The aim here is to find the thickness of a film with (110) faces at which BaTe (rock salt) has an ionisation energy of 4.437 eV, within 0.020 eV. The calculations use PBEsol in Quantum ESPRESSO. Runs exist for 4.9, 9.8, 14.7 and 19.7 Å and for no other settings.

The search begins at 19.7 Å, with a result of 3.971 eV. At the end of the range, the first run gave a value that is too low. That leaves settings on one side only. Next is 14.7 Å, which gives 3.981 eV.

Since the last step helped but not enough, we push on to 4.9 Å, which gives 4.441 eV. This is close enough to the target of 4.437 eV, and the search ends after three runs.